**Crystals that contain titanium screened for a target maximum zone-centre phonon frequency without LO shift**

Which of 10 crystals that contain titanium has a maximum zone-centre phonon frequency without LO shift of 372.38 cm⁻¹, to within 20.00 cm⁻¹? Candidates are calculated one after another with PET-OMat-S in UPET 0.3.1.

The following table lists the mean nearest-neighbour distance of the candidates, taken from previous calculations.

| candidate | structure | mean nearest-neighbour distance (Å) |
|---|---|---|
| Ti2Mo2C3 | R3m | 2.1286 |
| TiFeBi2O6 | R-3 | 2.0908 |
| Hf2TiVO8 | C2/m | 1.9896 |
| TiCrMo2B4 | Amm2 | 2.0473 |
| TiTaNbCo9 | P4mm | 2.5429 |
| Hf2Ti5IrSi8 | Pm | 2.5055 |
| TiIn6W | C2/m | 2.9822 |
| Ti3VO8 | P-4m2 | 1.9465 |
| TiNiRuW | F-43m | 2.6484 |
| Ti6AlGaC2 | P4/mmm | 2.2578 |

Previous results for crystals that contain titanium suggest that the maximum zone-centre phonon frequency without LO shift is mostly lower when the mean nearest-neighbour distance is larger, and the candidates are chosen accordingly.

The search begins with TiNiRuW, for which the calculated maximum zone-centre phonon frequency without LO shift is 213.06 cm⁻¹. With the value too low, TiTaNbCo9 is chosen next for its smaller mean nearest-neighbour distance of 2.5429 Å. The calculation returns 273.73 cm⁻¹. A linear estimate from the two most recent results places the target near a mean nearest-neighbour distance of 2.3714 Å. The closest remaining candidate is Ti6AlGaC2 (2.2578 Å), which yields 701.54 cm⁻¹. The straight line defined by the last two results meets the target at a mean nearest-neighbour distance of approximately 2.4772 Å. The next calculation is therefore for Hf2Ti5IrSi8, whose mean nearest-neighbour distance of 2.5055 Å is the closest available, and it gives 439.15 cm⁻¹. The search ends here without a match. Judging by the results obtained so far and by the rule that guided the search, the crystal sought should have a mean nearest-neighbour distance between 2.5055 Å and 2.5429 Å, yet none of the candidates not yet computed falls within that interval. The closest value found was that of Hf2Ti5IrSi8, at 439.15 cm⁻¹.